The task: find one of 10 crystals that contain lanthanum whose shear modulus is 13 GPa, within 2 GPa. We calculate candidates one by one with MACE-MPA-0 in MACE 0.3.16. The table below shows the mean nearest-neighbour distance for each candidate, taken from earlier calculations.

<table>
<tr><th>candidate</th><th>mean nearest-neighbour distance (Å)</th></tr>
<tr><td>NaLaBi (I4/mmm)</td><td>3.332</td></tr>
<tr><td>La4ZrHf2O12 (R-3)</td><td>2.157</td></tr>
<tr><td>La2Zn3Pt3 (Amm2)</td><td>2.734</td></tr>
<tr><td>NaLaRu2O6 (P4/mmm)</td><td>2.127</td></tr>
<tr><td>LaGdTeO2 (P3m1)</td><td>2.498</td></tr>
<tr><td>La2SiGeO7 (Cm)</td><td>1.825</td></tr>
<tr><td>Ba2LaNbO6 (C2/m)</td><td>2.211</td></tr>
<tr><td>RbLaBi (I4/mmm)</td><td>3.557</td></tr>
<tr><td>LaRhSb (P-62m)</td><td>2.939</td></tr>
<tr><td>La3AlO6 (Cm)</td><td>2.104</td></tr>
</table>

Earlier results for crystals that contain lanthanum show that those with a larger mean nearest-neighbour distance mostly have a lower shear modulus. We use this to guide the choice.

La3AlO6 goes first. It gives 53 GPa. This is too high. So we pick a crystal with a larger mean nearest-neighbour distance: NaLaBi, with 3.332 Å. It gives 13 GPa. This is the crystal we are looking for, so the search ends.